Finding the pressure that gives AlRh (CsCl type) a chosen mean nearest-neighbour distance

We want the mean nearest-neighbour distance of AlRh (CsCl type) at 2.5609 Å, within 0.0020 Å. Calculations with r2SCAN in VASP tell us which pressure achieves this. Here the calculation accepts only a few settings, namely 0, 3, 6 and 12 GPa.

A first calculation at 3 GPa gives 2.5673 Å.
So far the result is too high. We know that pressure usually brings the atoms closer together. This points us to 6 GPa, and the run there gives 2.5563 Å.
The target, 2.5609 Å, lies between the results for 3 GPa and 6 GPa, but neither is within the tolerance. The closest is 6 GPa, with 2.5563 Å. A straight line between the two results reaches the target at about 4.7 GPa.